Determination of the pressure at which SiC (wurtzite) attains a specified change in volume per atom

For SiC (wurtzite), the pressure is to be found at which the change in volume per atom equals -3.83 % within 0.20 %. Runs are made with Vashishta in LAMMPS. The available settings are restricted to 5, 10, 15 and 20 GPa.

The search is begun at 15 GPa, where -5.24 % is found. As the result is too low and a single run does not indicate the direction, a second calculation is performed at 5 GPa, yielding -1.97 %.

The last two runs, joined by a straight line, put the target at roughly 10.7 GPa. The run is made at 10 GPa, the nearest available setting, and gives -3.70 %. The tolerance is met, and no further runs are needed. In all, three runs were made.